The question is at which biaxial strain in the (10-10) plane the minimum direct gap of AlBAsN (R3m) reaches 1.745 eV, within 0.020 eV. Calculations with PBE0 in VASP answer it. The crystal structures had been relaxed with r2SCAN before these calculations. Only the settings 0, +0.8, +1.6 and +2.4 % are available for runs.

The search starts at 0 %. The result is 2.188 eV.

Step one took the extreme setting. The value came out too high. This leaves settings on a single side. +1.6 % is chosen next. The result is 1.893 eV.

The last two results define a straight line. It meets the target near +2.40 %. The next run is at +2.4 %, the nearest available setting, and gives 1.745 eV.

This matches the target of 1.745 eV closely enough. The search ends.

Below, the runs are listed in the order in which they were carried out.

```
strain (%)  minimum direct gap (eV)
0                             2.188
1.6                           1.893
2.4                           1.745
```